### Setting the minimum direct gap of ZrHfO4 (P-4m2) by adjusting the biaxial strain in the (001) plane

Using GPAW at the HSE06@PBE level, I search for the biaxial strain in the (001) plane that brings the minimum direct gap of ZrHfO4 (P-4m2) to 6.27 eV, with a tolerance of 0.02 eV. Before these calculations, I relaxed the crystal structures with a different method, LDA. For this question I was limited to -1.5, -0.75, 0, +0.75 and +1.5 %.

At 0 %, the first calculation yields 6.45 eV. This is too high, and a single run does not show which direction to take, so I run a second calculation at +1.5 %. It gives 6.10 eV. Following a straight line through the last two runs, the target should lie near +0.77 %. The nearest available setting, +0.75 %, gives 6.28 eV. This is close enough to 6.27 eV to meet the tolerance, and I stopped there.